At which pressure does the volume per atom of HfSe2 (CdI2 type) come to 23.11 Å³, to within 0.10 Å³? Calculations with vdW-DF-cx in VASP 6.6.1 are used to answer this. Calculations are available only at the following settings: 0, 1, 2, 3 and 4 GPa.

A first calculation at 0 GPa returns 24.34 Å³. So far the result is too high. It is known that pressure lowers the volume per atom. The search therefore moves to 2 GPa, which yields 23.11 Å³. The result is within the tolerance, so no further run is needed. In total, two runs were made.